**Finding the biaxial strain in the (100) plane that gives PdBi (Cmc2_1) the wanted in-plane stress**

At which biaxial strain in the (100) plane does the in-plane stress of PdBi (Cmc2_1) reach -0.794 GPa, within 0.080 GPa? I ran SevenNet-l3i5 calculations in SevenNet 0.13.0 to find out. For this check, the available settings are -1.6, -0.8, +0.8 and +1.6 %, so the answer has to come from one of those.

Starting point -0.8 %, result -0.406 GPa. More stretching needs more tensile stress. Given that the value is too high, -1.6 % is the sensible next setting, and it gives -0.802 GPa. Good enough. The search ends here, after two runs in total.